For Ge2BiSbS5 (single layer), we search for the biaxial strain in its plane that yields a band gap of 0.518 eV within 0.010 eV, running PBEsol calculations in FLEUR MaX-R8.1. Before these calculations, the crystal structures had been relaxed with r2SCAN. Only the settings 0, +0.75, +1.5 and +2.25 % enter the calculations, so the answer must come from among them.

Starting at 0 %, we find 0.592 eV. With the first run at the edge of the range and its value too high, every remaining candidate lies on one side. The search turns to +1.5 % and obtains 0.457 eV. From the last two runs, a linear estimate gives about +0.82 %. The nearest setting we can use is +0.75 %, which yields 0.523 eV. This meets the target of 0.518 eV within the tolerance, so no further runs are needed.